# Search among crystals of space group Cc for a target formation energy

Among 9 crystals of space group Cc, one with a formation energy of -0.723 eV/atom is sought. The tolerance is 0.030 eV/atom. Candidates are calculated one after another with PET-MAD-S 1.6 in UPET 0.3.1.

The table below lists the known mean atomic mass of each candidate.

```json
[
  {"candidate": "SrLa2P2Cl2", "mean atomic mass (u)": 71},
  {"candidate": "Si2GeN4", "mean atomic mass (u)": 26},
  {"candidate": "Zn2CdSe3", "mean atomic mass (u)": 80},
  {"candidate": "Cu2HgSiTe3Se", "mean atomic mass (u)": 102},
  {"candidate": "Li2GeSeS2", "mean atomic mass (u)": 38},
  {"candidate": "Ga3AsP2", "mean atomic mass (u)": 58},
  {"candidate": "Si3Ge3N8", "mean atomic mass (u)": 30},
  {"candidate": "NaHgAsS3", "mean atomic mass (u)": 66},
  {"candidate": "CuPdIr2B2", "mean atomic mass (u)": 96}
]
```

For crystals of space group Cc, earlier results link mean atomic mass and formation energy. A higher value of one mostly comes with a higher value of the other. The choice of candidates follows this. Candidate 1 is NaHgAsS3, with a formation energy of -0.550 eV/atom. Too high a value calls for a lower mean atomic mass. The next candidate is Ga3AsP2, at 58 u. The result is -0.490 eV/atom. The value for Ga3AsP2 moved away from the target. This shows that the mean atomic mass is only part of the picture. The search proceeds. A lower mean atomic mass should lower the result, so we calculate Si3Ge3N8, with 30 u, and find -0.729 eV/atom. The tolerance is met. The search ends after three runs.